We search 10 crystals of space group P4/mmm that contain palladium for a volume per atom of 13.8 Å³, within 0.6 Å³, calculating one candidate at a time with PBE in VASP 6.6.1.

Our starting point is the mean atomic mass of each candidate, listed below.

```
candidate  mean atomic mass (u)
PdB3                      34.71
Al6NiPd5                  62.72
KZn5Pd                    67.49
PdTeSe2O                  81.59
PdB                       58.62
Zr2PdS3                   64.17
Pd3Bi2Br                 136.19
LiPdC4                    26.90
PdSn2Se5                  92.34
Al5Ni2Pd3                 57.16
```

Among crystals of space group P4/mmm that contain palladium, a higher mean atomic mass mostly goes with a larger volume per atom, according to earlier results. This guides our next pick.

For PdTeSe2O, our first candidate, the volume per atom is 20.0 Å³. That is too high, so we turn to a crystal with a lower mean atomic mass: Al5Ni2Pd3, with 57.16 u. It gives 13.6 Å³. The result lies within the tolerance of the target, which makes this the crystal we seek.